## Finding the biaxial strain in the (001) plane that gives ZrNbN2 (I4_1/amd) a wanted mean nearest-neighbour distance

We want the mean nearest-neighbour distance of ZrNbN2 (I4_1/amd) to come to 2.2024 Å, within 0.0010 Å, by changing the biaxial strain in the (001) plane. Calculations with LDA in VASP show when it does. Keep in mind that runs can be done at 0, +1, +2 and +3 % and nowhere in between.

At 0 %, the first result is 2.2071 Å. The first result, taken at an end of the range, was too high. That leaves settings on one side only, so we go on with +2 %, which yields 2.1936 Å.

Draw a straight line through the last two results: it hits the target near +0.7 %. The nearest setting we can use is +1 %, and it gives 2.2017 Å. The result is within the tolerance, so no more runs are needed. The search took three runs.